Among 13 crystals that contain sulfur, which one has a heat capacity at 300 K of 22.6 J/(K·mol of atoms) to within 0.1 J/(K·mol of atoms)? I find out by calculating candidates one by one with PBEsol, in VASP. From earlier calculations, the candidates have the volumes per atom shown here.

<table>
<tr><th>candidate</th><th>structure</th><th>volume per atom (Å³)</th></tr>
<tr><td>AlPS4</td><td>I-4</td><td>21.9</td></tr>
<tr><td>MgCd2Te2S</td><td>I-4m2</td><td>30.5</td></tr>
<tr><td>ReTeS</td><td>F-43m</td><td>21.0</td></tr>
<tr><td>CdHg3S4</td><td>Cm</td><td>25.4</td></tr>
<tr><td>HfTeS</td><td>F-43m</td><td>26.7</td></tr>
<tr><td>PbSnS2</td><td>R-3m</td><td>24.7</td></tr>
<tr><td>In2CdS4</td><td>I-4</td><td>25.2</td></tr>
<tr><td>ZnCd2Te2S</td><td>I-4m2</td><td>28.8</td></tr>
<tr><td>CsLuS2</td><td>R-3m</td><td>26.8</td></tr>
<tr><td>ZnS</td><td>wurtzite</td><td>19.2</td></tr>
<tr><td>BaSr3S4</td><td>Pm-3m</td><td>28.1</td></tr>
<tr><td>SrCa3S4</td><td>Pm-3m</td><td>23.6</td></tr>
<tr><td>K7NaS4</td><td>P-43m</td><td>31.8</td></tr>
</table>

The choice is guided by a trend seen earlier for crystals that contain sulfur. Where the volume per atom is larger, the heat capacity at 300 K is mostly higher as well. I start with SrCa3S4 and obtain 23.6 J/(K·mol of atoms). The value exceeds the target. Next comes ReTeS, with a smaller volume per atom of 21.0 Å³, and it gives 22.6 J/(K·mol of atoms). This is the crystal I was looking for.